# A hunt through crystals that contain phosphorus for a given effective hole mass

We have 13 crystals that contain phosphorus and want one with an effective hole mass of 0.63 mₑ, give or take 0.01 mₑ. Each candidate gets its own r2SCAN calculation in the unnamed code. All calculations start from crystal structures that PBEsol has already relaxed.

From earlier calculations, the band gap of each candidate is known. The values are as follows.

```
candidate           band gap (eV)
GaIn6P7 (R3m)                0.90
B6PN5 (P31m)                 4.00
Al2InAsP2 (P3m1)             1.69
Al2In4Sb3P3 (Cm)             0.53
Al2In4As3P3 (Cm)             1.26
AlGa5As3P3 (Cm)              1.55
B6P5N (P31m)                 0.98
Al3Ga2InAs2P4 (P1)           1.71
Al3Ga2InAs5P (Cm)            1.52
Al3Ga2InAs4P2 (P1)           1.66
GaAlP2 (Pmc2_1)              1.71
Al2Ga4AsP5 (Pmm2)            1.75
B3P2N (Cmc2_1)               1.89
```

Earlier data on crystals that contain phosphorus suggest that the band gap and the effective hole mass rise together: a larger band gap mostly comes with a larger effective hole mass. The choice of candidates follows this.

Al2In4As3P3 goes first, with an effective hole mass of 0.19 mₑ. Since the value lies below the target, we choose B6PN5 for its larger band gap, 4.00 eV. Its result is 0.63 mₑ. This crystal fits the target, and the search finishes after two runs.